For CsPbBr3 (cubic perovskite), the strain along [110] under uniaxial stress giving a transverse strain of -0.93 %, to within 0.09 %, was sought through a series of calculations with PBE in VASP. The runs were restricted to the following settings: -2.4, -1.2, +1.2 and +2.4 %.

The first run, at -1.2 %, gave 0.45 %. The value so far was too high. Since a crystal that is stretched in one direction usually shrinks across it, the next run used +2.4 %, which gave -0.87 %. This lay within the tolerance, and no further settings were tried.